Target: density of 14.36 g/cm³ for WMo (Cmmm), within 0.03 g/cm³. Setting to vary: biaxial strain in the (010) plane. Calculations with r2SCAN in VASP. The available settings are -2, -1, 0, +1 and +2 %. Nothing in between can be run.

First run at 0 %: 14.66 g/cm³. +1 % is next, because stretching a crystal usually lowers its density and the value so far is too high. It gives 14.50 g/cm³. By a straight line through the last two points, the target lies at about +1.9 %. The run at +2 %, the closest setting available, gives 14.35 g/cm³. This meets the target of 14.36 g/cm³. Done after three runs.